For Co3NiSi8 (C2/m), the strain along [001] under uniaxial stress is sought at which the mean nearest-neighbour distance comes to 2.267 Å (within 0.001 Å). The runs use PET-MAD-S 1.6 in UPET 0.3.1. Runs are possible only at the following settings: -3.6, -2.4, -1.2 and 0 %.

A first run at 0 % yields 2.289 Å.

The result so far is too high. As stretching a crystal usually moves its atoms apart, the search moves to -2.4 %, which yields 2.275 Å.

Drawing a straight line through the last two results puts the target near -3.8 %. The run at -3.6 %, the nearest setting, gives 2.267 Å.

This matches the target of 2.267 Å within the tolerance, so the search ends after three runs.